We calculate the volume per atom of AlSb (wurtzite) with r2SCAN+D4 in VASP at several values of the biaxial strain in the (11-20) plane until it equals 29.530 Å³ within 0.040 Å³. The available settings are -1, -0.5, 0, +0.5 and +1 %, and no others.

A first run at -0.5 % yields 29.043 Å³. The value is too low. Since stretching a crystal usually gives it more volume, the next setting is +0.5 %, which gives 29.443 Å³. Going on in the same direction, the run at +1 % gives 29.649 Å³. The search ends without a match. The results for +0.5 % and +1 % enclose 29.530 Å³, yet both miss the tolerance, +0.5 % being closer with 29.443 Å³. A straight line gives about +0.71 %.